Exercise: which of 15 crystals of space group Imm2 that contain phosphorus has a Young's modulus of 305 GPa, within 10 GPa? The Young's modulus is calculated with MACE-MPA-0 in MACE 0.3.16, one candidate at a time. Earlier calculations give the formation energy of each candidate. They are listed below.

| candidate | formation energy (eV/atom) |
|---|---|
| Ga2B3P5 | −0.192 |
| TaNbP2 | −0.927 |
| B3PN2 | −0.440 |
| Ga3AsP2 | −0.410 |
| GaB2P3 | −0.216 |
| VCrP2 | −0.624 |
| Ta2AsP | −0.680 |
| Ga3BiAsP | −0.211 |
| Ga7AsP6 | −0.421 |
| Al3Ga2AsP4 | −0.521 |
| Al3P2N | −0.787 |
| AlIn2SbP2 | −0.235 |
| VMoP2 | −0.725 |
| Al4GaP5 | −0.591 |
| In3SbP2 | −0.177 |

Among crystals of space group Imm2 that contain phosphorus, a higher formation energy mostly goes with a lower Young's modulus. This is known from earlier results, and it guides our choice. For VCrP2, the first candidate, we get 256 GPa. We are too low. A crystal with a lower formation energy should help. VMoP2 has −0.725 eV/atom and gives 331 GPa. The last two results define a straight line. On it, the target falls at a formation energy of about −0.690 eV/atom. Ta2AsP comes closest, with −0.680 eV/atom, and gives 304 GPa. The search ends here, since this crystal is the one we looked for.